Runs with HSE06@PBE in GPAW search for the thickness of a film with (100) faces that brings the ionisation energy of GeO2 (rutile) to 9.83 eV, within 0.01 eV. Before these calculations, all structures had been relaxed with PBEsol. Runs are possible only at 4.4, 8.9, 13.3 and 17.7 Å.

At 4.4 Å, the first result is 9.98 eV. Already at an end of the range, the first run gave a value that is too high. That leaves settings on one side only. Next is 8.9 Å, which gives 9.83 eV. Close enough to 9.83 eV. The search stops after two runs.